Matching a wanted mean nearest-neighbour distance in Ba2HfTiO6 (Fm-3m) by changing the pressure

The task is to find the pressure at which Ba2HfTiO6 (Fm-3m) has a mean nearest-neighbour distance of 2.169 Å, within 0.002 Å. I use PBE calculations in VASP for it. The available runs cover 0, 3, 6 and 12 GPa, with nothing in between.

Starting at 3 GPa, I get a value of 2.180 Å. The value so far is too high. Since pressure usually brings the atoms closer together, I move to 12 GPa, which gives 2.145 Å.

From the last two runs, a linear estimate gives about 5.8 GPa. The nearest available setting is 6 GPa, and there I get 2.168 Å. This lies within the tolerance, so I stop the search.

Here are all of those runs in one table, in the order I made them.

| pressure (GPa) | mean nearest-neighbour distance (Å) |
|---|---|
| 3 | 2.180 |
| 12 | 2.145 |
| 6 | 2.168 |